# Finding the biaxial strain in the (001) plane that gives ZrO2 (P4_2/nmc) the wanted mean nearest-neighbour distance

Using PBEsol in GPAW 26.7.0, I search for the biaxial strain in the (001) plane at which the mean nearest-neighbour distance of ZrO2 (P4_2/nmc) equals 2.044 Å, within 0.001 Å. The settings at which I am able to carry out runs are -2.4, -1.6, -0.8 and 0 %.

The first run, at 0 %, gives 2.068 Å. My result is too high at this point. Since stretching a crystal usually moves its atoms apart, the next setting should be -0.8 %. It gives 2.061 Å. The linear estimate from the last two runs puts the target at about -2.74 %. The nearest setting I can use is -2.4 %, and there I get 2.044 Å. That meets the tolerance, and the search is complete.